# The work function of films with (010) faces that contain germanium and a search for a chosen value

This search asks which of 11 films with (010) faces that contain germanium reaches a work function of 4.15 eV, within 0.05 eV. We use PBEsol in the unnamed plane-wave code and calculate one candidate at a time.

For each candidate, the mean nearest-neighbour distance is known from previous calculations. These values are collected here.

```
candidate       crystal structure                     film  mean nearest-neighbour distance (Å)
AuGe2Sn2(010)                   –  12 Å, Ge at the surface                                 2.74
NbW2SiGe5(010)                 Cm                    9.3 Å                                 2.59
Ti2VSi2Ge(010)                  –    9 Å, V at the surface                                 2.53
CuGe2As3(010)                  Cc                   11.9 Å                                 2.35
Sr2LiGe3(010)                Pnnm                   11.7 Å                                 2.78
NiPdSiGe(010)              Pmc2_1                   17.8 Å                                 2.35
Co4SiGe3(010)                  Cm                    5.5 Å                                 2.29
WMoSi3Ge(010)                Amm2                    6.8 Å                                 2.54
Ti2SiGe(010)                 C2/m                    5.4 Å                                 2.62
ZrPtGe2(010)                    –   7 Å, Zr at the surface                                 2.61
Th2SiGe(010)               Pmc2_1                    5.9 Å                                 2.79
```

For films with (010) faces that contain germanium, earlier results show that the mean nearest-neighbour distance and the work function mostly move in opposite directions, so that a larger mean nearest-neighbour distance goes with a smaller work function. We used this trend to pick the next candidate. We begin the search with Th2SiGe(010) and obtain a work function of 3.27 eV. That lies below the target, so we move to WMoSi3Ge(010), which has a smaller mean nearest-neighbour distance of 2.54 Å. The calculation gives 4.35 eV. The last two results define a straight line, which meets the target at a mean nearest-neighbour distance of about 2.59 Å. Of the remaining candidates, NbW2SiGe5(010) with 2.59 Å is nearest to this, and it gives 4.34 eV. This is too high, so we next take a crystal with a larger mean nearest-neighbour distance: Ti2SiGe(010), whose mean nearest-neighbour distance is 2.62 Å. It gives 4.12 eV. This crystal is therefore the one we set out to find, with 4.15 eV as the target, and no further candidates needed checking.